Among 12 crystals that contain hafnium, the aim was to find one whose formation energy is -2.7858 eV/atom, give or take 0.0900 eV/atom. Each candidate was calculated in turn with revTPSS, using VASP. The table below gives the mean nearest-neighbour distance for each candidate, taken from earlier calculations.

<table>
<tr><th>candidate</th><th>structure</th><th>mean nearest-neighbour distance (Å)</th></tr>
<tr><td>HfTiC2</td><td>P4/mmm</td><td>2.241</td></tr>
<tr><td>HfN</td><td>zinc blende</td><td>2.115</td></tr>
<tr><td>HfMoN2</td><td>P4/mmm</td><td>2.207</td></tr>
<tr><td>HfC</td><td>zinc blende</td><td>2.171</td></tr>
<tr><td>Hf2SiGeO8</td><td>Imm2</td><td>1.873</td></tr>
<tr><td>HfTiPC</td><td>P3m1</td><td>2.306</td></tr>
<tr><td>HfMoSi</td><td>Ima2</td><td>2.596</td></tr>
<tr><td>ZrHfTi2Si4Ge4</td><td>C222</td><td>2.623</td></tr>
<tr><td>HfTiCN</td><td>R3m</td><td>2.199</td></tr>
<tr><td>HfWC2</td><td>Pmm2</td><td>2.212</td></tr>
<tr><td>Hf2Rh</td><td>I4/mcm</td><td>2.754</td></tr>
<tr><td>HfSiO4</td><td>I4_1/amd</td><td>1.715</td></tr>
</table>

Among crystals that contain hafnium, a larger mean nearest-neighbour distance usually goes with a higher formation energy, at least in earlier results. That steered which candidates I picked.

1. I started with ZrHfTi2Si4Ge4, which came out at -0.6267 eV/atom.
2. Too high, so I moved to a crystal with a smaller mean nearest-neighbour distance, namely Hf2SiGeO8 (1.873 Å), which gave -2.7376 eV/atom.

So this is the crystal in question, and the search ended after two runs.